Which strain along [100] under uniaxial stress gives TiTaCo6 (P4/mmm) a transverse strain of -0.726 %, within 0.100 %, is the question here, and calculations with PBEsol in SIESTA settle it. We restrict the runs to -3, -1.5, +1.5 and +3 %, and no intermediate settings are computed.

The search starts at -3 %, where the result is 1.148 %. The value so far is too high. Since a crystal that is stretched in one direction usually shrinks across it, the search moves to -1.5 %, which gives 0.544 %. A straight line through the last two runs reaches the target at about +1.7 %. The nearest available setting is +1.5 %, and it gives -0.466 %. Still short of the target after a step in the right direction, the search proceeds to +3 % and finds -0.983 %. Neither +1.5 % nor +3 % brings the result within the tolerance, although the target of -0.726 % lies between their values. The search therefore reports +3 % as the closest, with -0.983 %, and estimates from a straight line between the two that the target lies at about +2.3 %.

The runs discussed above appear in order in the following table.

| strain (%) | transverse strain (%) |
|---|---|
| -3 | 1.148 |
| -1.5 | 0.544 |
| 1.5 | -0.466 |
| 3 | -0.983 |